### The ionisation energy of SiGe (wurtzite) as a function of thickness of a hydrogen-capped film with (10-10) faces: locating the target

This part of the work searches over thickness of a hydrogen-capped film with (10-10) faces for SiGe (wurtzite) until its ionisation energy matches 4.305 eV to within 0.010 eV, using PBEsol calculations in VASP 6.6.1. For now, the set of settings we can run is limited to 6.8, 10.1, 13.5 and 16.9 Å.

We started at 16.9 Å and got 4.264 eV. A value that is too low from the very end of the range narrows things down to one side. Our next run therefore used 13.5 Å, and it returned 4.310 eV. This meets the target of 4.305 eV within the tolerance, and the search is finished.